### Si3Ge2SnN8 (Pm): setting the transverse strain by strain along [001] under uniaxial stress

The task is to find the strain along [001] under uniaxial stress at which the transverse strain of Si3Ge2SnN8 (Pm) reaches -0.255 %, within 0.050 %. We answer this with PET-OMat-S calculations in UPET. Runs can only be done at the following settings: -2, -1, +1 and +2 %.

Our starting point is +2 %, with a result of -0.520 %.
The result so far is too low. Since a crystal that is stretched in one direction usually shrinks across it, the next run uses +1 %, which gives -0.259 %.
The result lies within the tolerance, which completes the search.